## How to pick, from crystals of three elements, a crystal with a given volume per atom

This search asks which of 14 crystals of three elements reaches a volume per atom of 22.802 Å³, with a tolerance of 0.800 Å³. The calculations use r2SCAN in GPAW and treat the candidates one by one. The following table lists the candidates together with their mean atomic mass, which is already known.

```
candidate         structure  mean atomic mass (u)
Zn2TeS                P-4m2                  72.6
CsCdH3     cubic perovskite                  49.7
Si5Ge6Pb                 Cm                  65.3
Zr2CS              P6_3/mmc                  56.6
Cr2HgS4              spinel                  61.8
ZnCuP          half-Heusler                  53.3
SnSeS                    Cc                  76.6
Cr2Mo2C3               C2/m                  47.4
CsSnBr3    cubic perovskite                  98.3
Ge3SnSe4               C2/m                  81.6
VFeO3                   R3c                  31.0
LaPd2Ge2             I4/mmm                  99.4
Hf4TiC5                Immm                  82.2
Ca3ZnO4                Cmmm                  31.2
```

To choose among the candidates, we rely on earlier results for crystals of three elements. In those, a higher mean atomic mass has mostly been accompanied by a larger volume per atom.

The first candidate is VFeO3, and the calculation gives a volume per atom of 10.119 Å³. Since the result is too low, the next candidate should have a higher mean atomic mass. Cr2HgS4, at 61.8 u, gives 19.566 Å³. A linear estimate from the last two results gives a mean atomic mass of about 72.4 u. The closest remaining candidate is Zn2TeS, at 72.6 u. The result is 23.655 Å³. Estimate by straight line: mean atomic mass ≈ 70.3 u. Next Si5Ge6Pb (65.3 u): 22.823 Å³. The calculation for Si5Ge6Pb gives 22.823 Å³, which meets the target of 22.802 Å³. The search took four runs.